The density of MgTe (wurtzite) as a function of biaxial strain in the (10-10) plane

This search seeks the biaxial strain in the (10-10) plane for which MgTe (wurtzite) has a density of 3.680 g/cm³, with a tolerance of 0.010 g/cm³. Each run is a PET-MAD-S 1.6 calculation performed in UPET. Calculations are available only at the following settings: -3, -1.5, 0, +1.5 and +3 %.

At 0 %, the initial calculation yields 3.729 g/cm³. The result up to this point is too high. Given that stretching a crystal usually lowers its density, the setting +3 % is examined next. It gives 3.619 g/cm³.

A linear estimate from the two latest runs gives approximately +1.3 %. The nearest available setting is +1.5 %, where the result is 3.676 g/cm³. This value satisfies the tolerance, and the search therefore ends.